# Co3NiRuSi10 (Cm): which strain along [010] under uniaxial stress gave the transverse strain we were after

The question was at which strain along [010] under uniaxial stress the transverse strain of Co3NiRuSi10 (Cm) would reach 0.8 %, within 0.1 %, and we answered it with r2SCAN calculations in the unnamed code. Only the settings -2, -1, +1 and +2 % are admissible for the calculations.

Our first try was at +1 %, which came out at -0.3 %.

At this point the value was too low. We knew that a crystal that is stretched in one direction usually shrinks across it, so we moved to -2 %, which gave 0.7 %. With 0.7 % at -2 %, the target was met. That took two runs in total.